Searching crystals that contain oxygen for a wanted effective electron mass

Among 13 crystals that contain oxygen, we look for one whose effective electron mass comes to 0.461 mₑ, with a tolerance of 0.030 mₑ. We compute the effective electron mass candidate by candidate, using GLLB-SC in GPAW. For the geometry, we rely on a prior relaxation with HSE06.

Earlier calculations supply the band gap for all candidates, and I list them here.

| candidate | structure | band gap (eV) |
|---|---|---|
| ZnSnO3 | R3c | 3.249 |
| SnO2 | rutile | 3.272 |
| TiZnO3 | I4/mcm | 3.379 |
| BaO | rock salt | 4.570 |
| Ca2SiO4 | I4/mmm | 8.059 |
| SiGeO4 | I-4 | 8.549 |
| SrSnO3 | Imma | 4.019 |
| SiO2 | C222_1 | 10.109 |
| CaSi2O5 | C2/c | 8.649 |
| BeO | P4_2/mnm | 11.025 |
| SiO2 | P6_3/mmc | 10.178 |
| TaNbO5 | Cm | 5.383 |
| BaTiO3 | Amm2 | 4.465 |

The choice follows a trend from earlier results. In crystals that contain oxygen, the effective electron mass is mostly larger when the band gap is larger. We begin the search with BeO. Its effective electron mass comes out as 0.592 mₑ. To bring the result down, we look for a crystal with a smaller band gap. CaSi2O5, at 8.649 eV, gives 0.480 mₑ. The search stops here, after two runs, because this crystal meets the target closely enough.